# Finding a target band gap for CdSe (zinc blende) by varying the pressure

At which pressure does the band gap of CdSe (zinc blende) reach 0.576 eV, within 0.007 eV? We answer this with calculations using PBEsol in Quantum ESPRESSO 7.5. Runs are available at 0, 1.5, 3 and 4.5 GPa and at no other settings.

Starting at 0 GPa, the calculation returns 0.445 eV. The value from the first run, made at the end of the range, is too low. The remaining settings all lie on one side, so 1.5 GPa comes next. It yields 0.494 eV. The straight line through our last two points crosses the target near 4.0 GPa. Running at 4.5 GPa, the closest setting, gives 0.580 eV. This result is close enough to the target, so the search stops after three runs.